Which of 11 crystals that contain titanium has a linear thermal expansion coefficient at 300 K of 8.3 ×10⁻⁶/K, within 0.2 ×10⁻⁶/K? The linear thermal expansion coefficient at 300 K is calculated with PBEsol in VASP 6.6.1, one candidate at a time. Earlier calculations give the formation energy for every candidate, as shown in the following table.

<table>
<tr><th>candidate</th><th>structure</th><th>formation energy (eV/atom)</th></tr>
<tr><td>TiAl2</td><td>Cmmm</td><td>−0.439</td></tr>
<tr><td>Ba2TiNbO6</td><td>Fm-3m</td><td>−3.120</td></tr>
<tr><td>TiNiGe</td><td>half-Heusler</td><td>−0.743</td></tr>
<tr><td>Zr2TiN3</td><td>I4/mmm</td><td>−1.909</td></tr>
<tr><td>TiO2</td><td>C2/m</td><td>−3.163</td></tr>
<tr><td>TiAlIrRu</td><td>F-43m</td><td>−0.976</td></tr>
<tr><td>TiTa3C4</td><td>Pm-3m</td><td>−0.778</td></tr>
<tr><td>Ti4Fe3Re</td><td>Im-3m</td><td>−0.434</td></tr>
<tr><td>TiN</td><td>zinc blende</td><td>−1.575</td></tr>
<tr><td>LuTiRu2</td><td>Heusler</td><td>−0.486</td></tr>
<tr><td>TiAs</td><td>NiAs type</td><td>−0.961</td></tr>
</table>

Among crystals that contain titanium, a higher formation energy has mostly gone with a larger linear thermal expansion coefficient at 300 K in earlier results, and the search uses this as a guide. Starting with TiNiGe, the result is 8.0 ×10⁻⁶/K. Below the target, the search moves to a higher formation energy and takes TiAl2 (−0.439 eV/atom). This gives 10.1 ×10⁻⁶/K. This is too high, so a crystal with a lower formation energy is next: LuTiRu2, with a formation energy of −0.486 eV/atom. It gives 8.4 ×10⁻⁶/K. This crystal meets the target of 8.3 ×10⁻⁶/K within the tolerance, and the search stops.